Finding the pressure that gives GaAgTeO (R3m) a target lattice parameter a

The question is which pressure brings the lattice parameter a of GaAgTeO (R3m) to 3.04 Å within 0.01 Å. I calculate this with LDA in the unnamed plane-wave code. Only the settings 0, 2, 4 and 8 GPa can be calculated here.

Starting at 0 GPa, I get 3.10 Å. The last result was too high. Since pressure usually shortens the lattice parameters, the target lies toward 2 GPa, and that run gave 3.08 Å. Still short of the target, though on the right track, I continue to 4 GPa and obtain 3.07 Å. From a straight line through the last two points, the target should lie at about 10.0 GPa. The closest setting I can use is 8 GPa, and it gives 3.05 Å. That is close enough to the target of 3.04 Å, and the search ends here.